Which of 11 barium-doped crystals has a substitution energy of 3.76 eV, within 0.30 eV? We calculate the substitution energy with SevenNet-l3i5 in SevenNet 0.13.0, one candidate at a time.

For each candidate, the change in volume per atom is known from earlier calculations, as shown in the table.

| candidate | crystal structure | defect | change in volume (%) |
|---|---|---|---|
| SrGa2Te4 | Cccm | Ba-doped, cell of 28 atoms | 1.7 |
| SrZrB4C4 | P4/m | Ba-doped, cell of 40 atoms | 2.2 |
| LaYAl2O6 | R32 | Ba-doped, cell of 40 atoms | 1.4 |
| KLaTi2O6 | P4/mmm | Ba-doped, cell of 40 atoms | 1.3 |
| NaLiAl2O4 | C2/m | Ba-doped, cell of 32 atoms | 16.5 |
| Hf3N4 | I-43d | Ba-doped, cell of 28 atoms | 12.7 |
| Sr2TiTaO6 | P4/mmm | Ba-doped, cell of 40 atoms | 0.8 |
| YBiO4 | I4_1/amd | Ba-doped, cell of 24 atoms | 7.2 |
| Ta | bcc | Ba-doped, cell of 32 atoms | 1.8 |
| CsRbCl2 | P4/mmm | Ba-doped, +2% biaxial strain in the (001) plane, cell of 32 atoms | 0.2 |
| TiN | rock salt | Ba-doped, cell of 54 atoms | 3.5 |

Earlier results for barium-doped crystals show that those with a larger change in volume per atom mostly have a higher substitution energy. We use this to guide the choice.

We start with Ba-doped Sr2TiTaO6. Its substitution energy is 0.17 eV. Too low. Next is Ba-doped TiN, whose change in volume per atom is larger, at 3.5 %. Its result is 8.47 eV. A straight line through the last two results puts the target at a change in volume per atom of about 2.0 %. Of the remaining candidates, Ba-doped Ta (1.8 %) comes nearest, and it gives 5.27 eV. Fitting a straight line through the last two results, the target lies near a change in volume per atom of 1.0 %. So we try Ba-doped KLaTi2O6, with a change in volume per atom of 1.3 %, and obtain 3.57 eV. That is close enough to the target of 3.76 eV, so the search ends with this crystal after four runs.